**Search over biaxial strain in the (001) plane for a given Poisson's ratio of Rb2Se (antifluorite)**

The aim is to find the biaxial strain in the (001) plane at which the Poisson's ratio of Rb2Se (antifluorite) reaches 0.2970, within 0.0010. This is determined from PBEsol calculations in Quantum ESPRESSO 7.5. The available settings are limited to -0.75, 0, +0.75 and +1.5 %.

A first run at 0 % yields 0.3035. The result lies above the target. With only one run the trend is unknown, so -0.75 % is tried next and gives 0.3099. Fitting a straight line to the last two results puts the target near +0.76 %. The run is made at +0.75 %, the nearest available setting, giving 0.2971. This is within the tolerance, and the search ends here.